## Density of ZrAl6W (C2/m) as a function of biaxial strain in the (001) plane

The question is which biaxial strain in the (001) plane brings the density of ZrAl6W (C2/m) to 5.565 g/cm³, within 0.010 g/cm³. It is answered by PBEsol calculations carried out with VASP. Runs are available at -1, 0, +1 and +2 % and at no intermediate or further settings.

The first run, at 0 %, gives 5.708 g/cm³. So far the result is too high. From physics, stretching a crystal usually lowers its density. Accordingly, +2 % was run next, and it gave 5.558 g/cm³. This meets the target within the tolerance. The search stops here, with two runs made in total. The interpolated setting that gives exactly 5.565 g/cm³ is about +1.91 %.